**Screening of crystals of three elements for a target elastic constant C33**

An elastic constant C33 of 49.9 GPa, within 7.0 GPa, is the target for a search among 11 crystals of three elements. Each candidate is calculated in turn with PET-OMAD-S in UPET.

The table below lists the volume per atom of each candidate, taken from earlier calculations.

| candidate | volume per atom (Å³) |
|---|---|
| LuRu2Si2 (I4/mmm) | 15.9 |
| InCuTe2 (P3m1) | 29.6 |
| Ta4WC5 (I4/m) | 10.8 |
| Ge5Sn2Pb3 (R3m) | 30.4 |
| Zr3Nb2Al3 (P6_3/mcm) | 18.8 |
| MgPb2Se3 (P-3m1) | 25.7 |
| NbInC2 (P6_3mc) | 15.1 |
| Ga7Sb6As (R3m) | 27.7 |
| CsBiTe2 (R-3m) | 39.8 |
| Zr3Sn3N8 (P-6) | 16.8 |
| Cd4Te3Se (P-4m2) | 32.6 |

Earlier results for crystals of three elements show that those with a larger volume per atom mostly have a lower elastic constant C33. For crystals of three elements, this is used to guide the choice.

The first candidate is Zr3Nb2Al3, with a calculated elastic constant C33 of 165.2 GPa. With the result too high, MgPb2Se3 is calculated next, as its volume per atom of 25.7 Å³ is larger. The value obtained is 89.8 GPa. A straight-line estimate through the last two results gives a volume per atom of about 29.4 Å³. The nearest remaining candidate, InCuTe2 at 29.6 Å³, yields 85.3 GPa. As the last value lies above the target, Ge5Sn2Pb3, with a larger volume per atom of 30.4 Å³, follows. It yields 74.3 GPa. A larger volume per atom is sought because the last value is too high. The candidate Cd4Te3Se (32.6 Å³) is taken and gives 52.2 GPa. This is the crystal that was looked for. The search is concluded after five runs.